## Which of the crystals that contain calcium has the wanted elastic constant C33

Here's a search through 10 crystals that contain calcium for an elastic constant C33 of 64.9 GPa (tolerance 10.0 GPa). Each elastic constant C33 is a PBE calculation in the unnamed plane-wave code, done one candidate at a time.

These are the volume per atom values from earlier calculations, one per candidate:

<table>
<tr><th>candidate</th><th>structure</th><th>volume per atom (Å³)</th></tr>
<tr><td>CaZnPI</td><td>R3m</td><td>29.1</td></tr>
<tr><td>CaAg</td><td>CsCl type</td><td>25.8</td></tr>
<tr><td>Ca4BiPO</td><td>I4mm</td><td>24.8</td></tr>
<tr><td>CaNi5</td><td>P6/mmm</td><td>13.8</td></tr>
<tr><td>Ca2ZrTiO6</td><td>P4/mmm</td><td>12.9</td></tr>
<tr><td>Na4Ca2CS2</td><td>P4/mmm</td><td>23.3</td></tr>
<tr><td>SrCaO2</td><td>R-3m</td><td>15.8</td></tr>
<tr><td>CaAg4Bi2</td><td>R-3m</td><td>23.8</td></tr>
<tr><td>SrCaTa2O6</td><td>P4/mmm</td><td>13.2</td></tr>
<tr><td>CaMgNb2P4</td><td>P4/mmm</td><td>18.0</td></tr>
</table>

The earlier results for crystals that contain calcium point to a trend: a larger volume per atom mostly goes along with a lower elastic constant C33. That's what guides the choice here.

The first calculation is for Ca4BiPO. It gives 87.7 GPa. Too high. Moving to a larger volume per atom, the next candidate is CaAg (25.8 Å³), which gives 63.0 GPa. It's within the tolerance, so this is the one. Total: two runs.